Tuning the in-plane stress of LiNiO2 (R-3m) by biaxial strain in the (0001) plane

The goal is an in-plane stress of 4.848 GPa for LiNiO2 (R-3m), within 0.500 GPa. The setting varied is the biaxial strain in the (0001) plane. Calculations use PBE in Quantum ESPRESSO. Only the settings -1.5, -0.75, +0.75 and +1.5 % are available for runs.

The starting setting is -1.5 %. The calculated value there is -4.986 GPa. The current value is too low. It is known that more stretching needs more tensile stress. The search therefore moves to -0.75 %, which gives -2.342 GPa. The last two results define a straight line. This line meets the target at about +1.29 %. The next run uses the nearest setting, +1.5 %, and gives 4.722 GPa. This meets the tolerance. The workflow ends the search.